### Finding the biaxial strain in the (0001) plane that gives NiSb (NiAs type) the right strain normal to the plane

The aim here is to find the biaxial strain in the (0001) plane at which the strain normal to the plane of NiSb (NiAs type) reaches 1.01 %, within 0.20 %. Calculations with PBEsol in SIESTA provide the answer. Because runs can only be performed at -2, -1, +1 and +2 %, the question comes down to choosing among these settings.

A first calculation at −2 % yields 2.06 %. It is known that a crystal that is stretched in a plane usually gets thinner across it. Since the value found so far is too high, the search shifts accordingly to −1 %, where the result is 0.88 %. That is within the tolerance, so the search ends there, after two runs.